This search looks for the biaxial strain in the (11-20) plane that brings the mean nearest-neighbour distance of BaSrO2 (R-3m) to 2.610 Å within 0.005 Å. All runs use AM05 in SIESTA. Runs are possible only at the following settings: -3.6, -2.4, -1.2 and 0 %.

A first run at 0 % comes out at 2.647 Å.

At present the value is too high. Physics tells us that stretching a crystal usually moves its atoms apart, so −1.2 % comes next. Its result is 2.613 Å.

The search is complete after two runs, since the value meets the tolerance.